## Finding a crystal with a given formation energy among crystals that contain strontium

The task is to find, among 8 crystals that contain strontium, a crystal whose formation energy is -1.35 eV/atom. A deviation of 0.10 eV/atom is allowed. The calculations use PBEsol in VASP, one crystal after another. Earlier calculations give the volume per atom of each candidate. They are listed below.

```
candidate             structure  volume per atom (Å³)
SrSnCO                     P3m1                18.644
Sr2Mg3As2O2              I4/mmm                18.460
Ba2SrZrTi2O9              P-3m1                12.969
SrHf3O6                     R32                12.699
BaSrZrHfO6                 Pmmm                14.230
SrAl2SnO6                   R32                10.403
SrWO3          cubic perovskite                12.542
Ba2SrAl3Ge3H3                R3                20.043
```

What do earlier results tell us? For crystals that contain strontium, the formation energy is mostly higher when the volume per atom is larger. We pick candidates with this in mind.

The first candidate is SrHf3O6. Its formation energy comes out as -3.10 eV/atom.

This is too low. So we pick a crystal with a larger volume per atom: Ba2SrAl3Ge3H3, with 20.043 Å³. It gives -0.56 eV/atom.

Fit a straight line to the last two results. The target then lies at a volume per atom of roughly 17.759 Å³. So we take Sr2Mg3As2O2, whose volume per atom is 18.460 Å³. It gives -1.73 eV/atom.

A straight line through the last two results puts the target at a volume per atom of about 18.974 Å³. Of the crystals left, SrSnCO comes nearest, with 18.644 Å³. It gives -0.78 eV/atom.

The results so far and the search rule place the wanted volume per atom between 18.460 Å³ and 18.644 Å³. None of the untried candidates has a volume per atom in that range. The closest result was that of Sr2Mg3As2O2, at -1.73 eV/atom. The search ends here after four runs.